Using MACE-MPA-0 in MACE 0.3.16, the Young's modulus was computed candidate by candidate to find, among 11 crystals of space group Fmm2 that contain boron, one at 390.10 GPa within 10.00 GPa.

Prior calculations supplied the formation energy for the candidates, which is tabulated as follows.

\begin{tabular}{lr}
\hline
candidate & formation energy (eV/atom) \\
\hline
Al2B2Sb3P & 0.1115 \\
FeCoNi2B2 & -0.2608 \\
Fe2CoNiB2 & -0.2541 \\
CoNi2PtB2 & -0.1995 \\
MnCoNi2B2 & -0.2815 \\
CoNi3B2 & -0.2692 \\
MnFe2CoB2 & -0.3142 \\
Mn3CoB2 & -0.4015 \\
Fe3CoB2 & -0.3001 \\
Fe3NiB2 & -0.2630 \\
Al2B2SbP3 & -0.1178 \\
\hline
\end{tabular}

Candidates were chosen according to earlier findings for crystals of space group Fmm2 that contain boron, in which a higher formation energy mostly accompanied a lower Young's modulus.

For CoNi2PtB2, calculated first, the Young's modulus came out as 175.83 GPa. As the result was too low, Mn3CoB2 followed, with a lower formation energy of -0.4015 eV/atom. It gave 394.60 GPa. The search among crystals ended here, as this candidate matched the target within the tolerance.